## Pressure as a control on the lattice parameter b of Si3GeO8 (C2/m)

We search for the pressure that brings the lattice parameter b of Si3GeO8 (C2/m) to 5.4310 Å within 0.0010 Å, using PET-MAD-S 1.6 in UPET 0.3.1. Runs are available at 0, 2, 4 and 6 GPa and at no other setting.

Our first run uses 0 GPa and returns 5.4445 Å. With the value too high, the study turns to the side that the physics favours, because pressure usually shortens the lattice parameters. It runs 2 GPa and obtains 5.4375 Å. A straight line through the last two runs reaches the target at about 3.9 GPa. The nearest available setting, 4 GPa, gives 5.4305 Å. That meets the target of 5.4310 Å within the tolerance, and the search stops after three runs.